Which of 12 crystals of the Cu3Au type has a linear thermal expansion coefficient at 300 K within 1 ×10⁻⁶/K of 16 ×10⁻⁶/K? Candidates are calculated one by one with PBEsol in VASP. The table lists the Debye temperature of each candidate, taken from earlier calculations.

| candidate | elastic Debye temperature (K) |
|---|---|
| Pt3Pb | 213.4 |
| Pd3Pb | 268.7 |
| HfRh3 | 410.6 |
| ZrHg3 | 185.1 |
| Ni3Pb | 345.1 |
| Cu3Rh | 325.3 |
| Pt3Rh | 305.9 |
| InAg3 | 208.8 |
| Cu3Au | 301.9 |
| CuIr3 | 356.7 |
| LaIn3 | 231.8 |
| ScGa3 | 343.0 |

The candidates are crystals of the Cu3Au type. For such crystals of the Cu3Au type, earlier results link a higher Debye temperature with a smaller linear thermal expansion coefficient at 300 K in most cases. The choice relies on this link.

1. Starting with Cu3Au, the result is 14 ×10⁻⁶/K.
2. To bring the value up, Pd3Pb is calculated next, with a lower Debye temperature of 268.7 K. It yields 13 ×10⁻⁶/K.
3. Against the trend, Pd3Pb moves the result away from the target. The search continues, with Debye temperature treated as a guide rather than a rule. To bring the value up, Pt3Pb is calculated next, with a lower Debye temperature of 213.4 K. It yields 12 ×10⁻⁶/K.
4. For Pt3Pb, the result departs from the rule of thumb and moves away from the target. Factors besides Debye temperature play a role here. The search proceeds. To bring the value up, ZrHg3 is calculated next, with a lower Debye temperature of 185.1 K. It yields 16 ×10⁻⁶/K.

The result matches the target of 16 ×10⁻⁶/K within the tolerance, so this crystal is the one sought.